**Matching a wanted mean nearest-neighbour distance within a set of crystals of four elements**

Target: a mean nearest-neighbour distance of 2.519 Å, with a tolerance of 0.030 Å. Candidates: 12 crystals of four elements. Each is calculated in turn with PBEsol in VASP 6.6.1. The table below gives the known mean atomic mass of every candidate.

| candidate | structure | mean atomic mass (u) |
|---|---|---|
| Eu2Rh4Si3As | Amm2 | 87 |
| In4NiAg6Au | Cm | 114 |
| Zr2GaTlO6 | Amm2 | 55 |
| MnGaCu2Se4 | I-4 | 71 |
| BaNaTi2O6 | P4/mmm | 35 |
| TaNb2Al7Cu | Cm | 56 |
| Mg2BeCd2Te5 | R3m | 92 |
| LaZnSbO | P4/nmm | 86 |
| AlGaIn4P6 | P3m1 | 62 |
| Hf2TiC2O | I4/mmm | 74 |
| Y2TiAlN4 | P-42m | 39 |
| Cs2LiBiCl6 | Fm-3m | 69 |

Earlier results for crystals of four elements point to a trend. A higher mean atomic mass mostly comes with a larger mean nearest-neighbour distance, so we pick candidates accordingly.

1. We start with Zr2GaTlO6. Its mean nearest-neighbour distance comes out as 2.041 Å.
2. The result is below the target, which points to a crystal with a higher mean atomic mass. For Mg2BeCd2Te5, with a mean atomic mass of 92 u, the value obtained is 2.683 Å.
3. A straight line through the last two results puts the target at a mean atomic mass of about 83 u. Of the remaining candidates, LaZnSbO comes closest, with 86 u, and gives 2.547 Å.

That matches the target within the tolerance. This crystal is the one we were looking for.